Among 15 films that contain gallium, which one comes to a band gap of 1.66 eV, within 0.07 eV? To find out, PBEsol calculations are run in GPAW 26.7.0, one crystal at a time.

For each candidate, the mean nearest-neighbour distance is already available from earlier work. The table lists them.

\begin{tabular}{lrrr}
\hline
candidate & crystal structure & film & mean nearest-neighbour distance (Å) \\
\hline
MnGa(001) & P2\_13 & 9.4 Å & 2.46 \\
GaIn4Te5(100) & C2/m & 6.2 Å & 2.89 \\
La2MnGa6(111) & Fm-3m & 5.1 Å & 2.61 \\
GaAgAsBr(010) & Cc & 4.2 Å & 2.44 \\
Ga2Se3(0001) & P6\_122 & 12.8 Å & 2.40 \\
Ga3SbAs2(11-20) & P3m1 & 8.3 Å & 2.48 \\
GaAs(001) & Pa-3 & 3.5 Å & 2.42 \\
Ga4SbAs3(010) & Cm & 8.2 Å & 2.46 \\
AlGa2Sb3(010) & Imm2 & 6.5 Å & 2.65 \\
VGaGe2(11-20) & P3m1 & 8.2 Å & 2.51 \\
TaGa3(100) & I4/mmm & 3.8 Å & 2.60 \\
BaGa2As2(010) & P2\_1/c & 14.8 Å & 2.60 \\
Ga3InC3(11-20) & P-6m2 & 3.4 Å & 1.98 \\
GaAlAs2(110) & Pmn2\_1 & 3.6 Å & 2.44 \\
Al6GaAg(111) & – & 9 Å, Ga at the surface & 2.82 \\
\hline
\end{tabular}

To choose among the candidates, we use what earlier results show for films that contain gallium: a larger mean nearest-neighbour distance mostly comes with a smaller band gap.

1. Candidate 1 is BaGa2As2(010). The calculation gives 0.85 eV.
2. Since the value lies below the target, we take GaAs(001), whose mean nearest-neighbour distance is smaller at 2.42 Å. Its result is 1.65 eV.

The result is within the tolerance. This is the crystal we were searching for.